Task: among 10 crystals of three elements, find one with an elastic constant C33 of 255 GPa, within 10 GPa. Method: MACE-MPA-0. Program: MACE. One candidate per run. Earlier calculations give the volume per atom of each candidate. The table lists them.

| candidate | structure | volume per atom (Å³) |
|---|---|---|
| Sc2PtIr | P4/mmm | 17.32 |
| HfWN2 | P-3m1 | 11.05 |
| Mg5Hg2O7 | R-3m | 11.07 |
| AgAu2Sn | P-6m2 | 22.66 |
| Mg4MnO5 | R-3m | 10.11 |
| NiCuIr | P3m1 | 12.68 |
| AgPd2Sn | P4/mmm | 17.50 |
| Cu9Pt2Rh | P4/mmm | 12.89 |
| Ti3AlO6 | R3 | 10.16 |
| HgPbS2 | R-3m | 23.93 |

Earlier results for crystals of three elements show a trend. Those with a larger volume per atom mostly have a lower elastic constant C33. This guides the choice of candidates. The search starts with Cu9Pt2Rh. Result: 188 GPa. The last result is too low, so the search moves to a smaller volume per atom. Ti3AlO6 (10.16 Å³) gives 256 GPa. The result is within the tolerance. This crystal is the answer. The search took two runs.